# Finding a target ionisation energy among films that contain niobium

I looked among 10 films that contain niobium for an ionisation energy of 6.57 eV, within 0.06 eV. The ionisation energy was calculated for one candidate after another, with PBEsol in CP2K 2026.2. All calculations start from structures that I relaxed earlier with r2SCAN. Earlier calculations give the band gap of all candidates, as listed below.

\begin{tabular}{lrrr}
\hline
candidate & crystal structure & film & band gap (eV) \\
\hline
NbVO5(010) & Cm & 5.5 Å & 1.820 \\
MgTaNbO6(100) & P-42\_1m & 7.1 Å & 2.785 \\
LiNbO3(11-20) & R3c & 5.1 Å & 3.596 \\
Nb2O5(010) & Pmmn & 19.3 Å & 1.162 \\
YNbO4(001) & P2/c & 5.3 Å & 4.059 \\
ScNbO4(001) & P2/c & 7.6 Å & 2.741 \\
TaNbO5(010) & P2\_1/m & 5.7 Å & 2.200 \\
NbAlO4(001) & C2/m & 18.5 Å & 3.172 \\
NbNiO4(001) & P2/c & 9.9 Å & 0.259 \\
NbSi3C4(11-20) & R3m & 6.3 Å & 0.255 \\
\hline
\end{tabular}

For films that contain niobium, earlier results indicate that a larger band gap mostly goes with a higher ionisation energy, and I chose the candidates with this in mind. I started with NbAlO4(001), which gives 6.92 eV. Too high, so I looked for a smaller band gap and took ScNbO4(001) (2.741 eV). The result is 6.61 eV. I therefore take this crystal as the answer to the search, after two runs in total.